**Biaxial strain in the (0001) plane as a means of setting the c-axis product of resistivity and mean free path of WC (WC type)**

The aim here is to find the biaxial strain in the (0001) plane for which WC (WC type) has a c-axis product of resistivity and mean free path of 36.336 ×10⁻¹⁶ Ω m², within 0.300 ×10⁻¹⁶ Ω m², using PBE calculations in VASP. Runs are limited to 0, +1, +2 and +3 %, and no intermediate settings are available.

Starting at +2 %, we obtain 34.023 ×10⁻¹⁶ Ω m². As the result is too low and the direction of change is not yet known, a second calculation follows at 0 %. It yields 29.634 ×10⁻¹⁶ Ω m². The last two results define a straight line that meets the target at about +3.1 %. At +3 %, the nearest setting available, the value is 36.219 ×10⁻¹⁶ Ω m². At +3 % we obtain 36.219 ×10⁻¹⁶ Ω m², which meets the target. In total, three runs were needed.